The target is a mean nearest-neighbour distance of 2.484 Å for CdHgS2 (P3m1), to within 0.003 Å. The setting varied is pressure, and each run uses PBEsol in Quantum ESPRESSO 7.5. Of all possible settings, only 0, 2, 4 and 6 GPa are covered by calculations.

A first calculation at 0 GPa returns 2.533 Å. At this point the value is too high. From physics, pressure usually brings the atoms closer together, so 4 GPa comes next, with a result of 2.485 Å. With that, the result lies within the tolerance, and the search stops after two runs.